A target elastic constant C12 sought within crystals with the rock-salt structure

From a set of 11 crystals with the rock-salt structure, a crystal with an elastic constant C12 of 43.5 GPa (tolerance 4.0 GPa) is sought. The calculations are carried out with PBE in GPAW, for one candidate at a time.

The formation energy of each candidate is known from earlier calculations and is listed below.

```
candidate  formation energy (eV/atom)
NaF                           -2.7059
CaS                           -2.1654
MgSe                          -1.2417
TiC                           -0.8808
HfN                           -1.6773
TaC                           -0.6538
BaSe                          -2.0599
VN                            -0.9286
LaAs                          -1.5649
LiCl                          -1.8541
InS                           -0.4170
```

Previous results for crystals with the rock-salt structure suggest that the elastic constant C12 is mostly higher when the formation energy is higher, and the candidates are chosen accordingly.

Calculated first, BaSe gives an elastic constant C12 of 13.4 GPa. With the value too low, HfN is chosen next for its higher formation energy of -1.6773 eV/atom. The calculation returns 112.0 GPa. From the last two results, a linear estimate suggests a formation energy of about -1.9431 eV/atom. The nearest candidate still available is LiCl, with a formation energy of -1.8541 eV/atom. It returns 22.9 GPa. The search ends here without a match. Judging by the results obtained so far and by the rule that guided the search, the crystal sought should have a formation energy between -1.8541 eV/atom and -1.6773 eV/atom, yet none of the candidates not yet computed falls within that interval. The closest value found was that of LiCl, at 22.9 GPa.